### Search over biaxial strain in the (100) plane for a chosen volume per atom of FeCu2SnSe4 (Fmm2)

The volume per atom of FeCu2SnSe4 (Fmm2) depends on the biaxial strain in the (100) plane. The aim is a value of 23.183 Å³, within 0.030 Å³. The runs use MACE-MPA-0 in MACE. Calculations are available only at -2.4, -1.6, -0.8 and 0 %.

At 0 %, the first run gives 23.576 Å³.

A result that is too high calls for a change of setting. The change is chosen because stretching a crystal usually gives it more volume. -1.6 % is taken next. It yields 23.195 Å³.

This is within the tolerance. The search ends here.